Which of these 15 crystals of space group R3m that contain silver has a bulk modulus of 110 GPa, to within 1 GPa? We find out by calculating candidates one after another with EAM in LAMMPS. From earlier calculations, the candidates have the following values of volume per atom:

```json
[
  {"candidate": "CoNi3Ag4", "volume per atom (Å³)": 14.438},
  {"candidate": "Al2CoAg", "volume per atom (Å³)": 15.329},
  {"candidate": "Cu2AgPt", "volume per atom (Å³)": 13.851},
  {"candidate": "Al2Cu2Ag", "volume per atom (Å³)": 15.005},
  {"candidate": "AlCu3Ag", "volume per atom (Å³)": 14.199},
  {"candidate": "Al2CuAg", "volume per atom (Å³)": 15.669},
  {"candidate": "Co2Cu2Ag", "volume per atom (Å³)": 12.861},
  {"candidate": "CoCu2Ag", "volume per atom (Å³)": 13.288},
  {"candidate": "Ti2Cu2Ag", "volume per atom (Å³)": 15.653},
  {"candidate": "CoCu2Ag2", "volume per atom (Å³)": 14.190},
  {"candidate": "AlCu2Ag2", "volume per atom (Å³)": 15.145},
  {"candidate": "NiCu2Ag", "volume per atom (Å³)": 13.345},
  {"candidate": "Co2CuAg", "volume per atom (Å³)": 13.095},
  {"candidate": "Cu4Ag3Pt", "volume per atom (Å³)": 14.305},
  {"candidate": "Al3NiAg", "volume per atom (Å³)": 15.728}
]
```

Earlier results for crystals of space group R3m that contain silver show that a larger volume per atom mostly goes with a lower bulk modulus. We use that to guide the choice.

Starting with Co2Cu2Ag, we get a bulk modulus of 132 GPa. That is too high, so we move to a crystal with a larger volume per atom: CoNi3Ag4, at 14.438 Å³. It gives 128 GPa. Since the value is too high, we try Al3NiAg, which has a larger volume per atom of 15.728 Å³. Result: 97 GPa. From the last two runs, a linear estimate suggests a volume per atom near 15.187 Å³. AlCu2Ag2 is closest among the rest at 15.145 Å³, and it comes out at 110 GPa. This one is within tolerance: AlCu2Ag2 comes out at 110 GPa against a target of 110 GPa, found in four runs.